**Selecting crystals of four elements by their maximum zone-centre phonon frequency without LO shift**

Calculations with MACE-MPA-0 in MACE 0.3.16 were used to find which of 11 crystals of four elements has a maximum zone-centre phonon frequency without LO shift of 1031.5 cm⁻¹, within 20.0 cm⁻¹. We calculated one candidate at a time.

The following table reports, for each candidate, the mean nearest-neighbour distance obtained in earlier calculations.

| candidate | mean nearest-neighbour distance (Å) |
|---|---|
| Sr2HfGeO6 (Fm-3m) | 2.112 |
| ScZn2SbO6 (Fm-3m) | 2.134 |
| Ca2LiOsO6 (Fm-3m) | 2.070 |
| Cs2Zn3SN2 (P6/mmm) | 2.455 |
| Mn2Co2SiGe (P-6m2) | 2.381 |
| HfTiV2Si4 (R3m) | 2.518 |
| Ta3Nb3B4C2 (P-3m1) | 2.276 |
| GdBi2ClO4 (P4/mmm) | 2.425 |
| Lu2ScAlO6 (P4/mmm) | 2.027 |
| AlSiGeO6 (P2) | 1.672 |
| Li4Ru3MoP4 (Amm2) | 2.416 |

The search is guided by a trend seen in earlier results for crystals of four elements. In these, a larger mean nearest-neighbour distance is mostly accompanied by a lower maximum zone-centre phonon frequency without LO shift. We started with Sr2HfGeO6, which gave 778.0 cm⁻¹. The last result fell short of the target. We therefore moved to a smaller mean nearest-neighbour distance and calculated Lu2ScAlO6 (2.027 Å), obtaining 856.8 cm⁻¹. To raise the result, the next candidate needed a smaller mean nearest-neighbour distance. AlSiGeO6, with 1.672 Å, gave 1028.2 cm⁻¹. It is therefore the crystal that was looked for. The search required three runs.